Finding the biaxial strain in the (100) plane that gives HfTiNb2Si4 (Pm) the wanted density

At which biaxial strain in the (100) plane does the density of HfTiNb2Si4 (Pm) reach 7.10 g/cm³, within 0.01 g/cm³? We answered this with calculations using r2SCAN in VASP 6.6.1. Calculations are available only at -1.5, -0.75, 0, +0.75 and +1.5 %, so the answer is limited to these settings.

A first calculation at 0 % yields 7.00 g/cm³. So far the result is too low. Because stretching a crystal usually lowers its density, the search continued with -1.5 % and obtained 7.15 g/cm³. A linear estimate from the last two runs points to about -1.00 %. We used -0.75 %, as near to this as possible, and found 7.08 g/cm³. No setting meets the tolerance. The target of 7.10 g/cm³ lies between the results at the neighbouring settings -1.5 % and -0.75 %, but neither is close enough. The nearest is -0.75 %, with 7.08 g/cm³, and a straight line between the two results reaches the target at about -0.96 %.